Search among 10 crystals that contain tin for an elastic constant C12 of 13.0 GPa, tolerance 2.0 GPa. Each candidate run separately with PW91 in SIESTA. The table lists the mean nearest-neighbour distance for each candidate. These values come from earlier calculations.

| candidate | mean nearest-neighbour distance (Å) |
|---|---|
| Ba2SnPbO6 (P4/mmm) | 2.30 |
| GeSn (zinc blende) | 2.71 |
| SiSn (P3m1) | 2.55 |
| SnO (rock salt) | 2.57 |
| MgSnN2 (P3m1) | 2.08 |
| SnPbO3 (cubic perovskite) | 2.25 |
| Ge2SnC (P-6m2) | 2.20 |
| SnSe (rock salt) | 3.05 |
| Sr2NbSnO6 (P4/mmm) | 2.21 |
| Si2SnC3 (P3m1) | 1.94 |

Earlier results on crystals that contain tin: as the mean nearest-neighbour distance rises, the elastic constant C12 mostly falls. A larger mean nearest-neighbour distance usually means a lower elastic constant C12. This guides which candidate to try.

Started with Sr2NbSnO6. Got 38.5 GPa. The value is too high. With a larger mean nearest-neighbour distance of 2.55 Å, SiSn is next and gives 32.6 GPa. Over target, so larger mean nearest-neighbour distance next. Candidate GeSn, mean nearest-neighbour distance 2.71 Å. Result: 29.9 GPa. Too high. Next comes SnSe, whose mean nearest-neighbour distance is larger at 3.05 Å. Its result is 11.6 GPa. SnSe meets the target with 11.6 GPa. Done after four runs.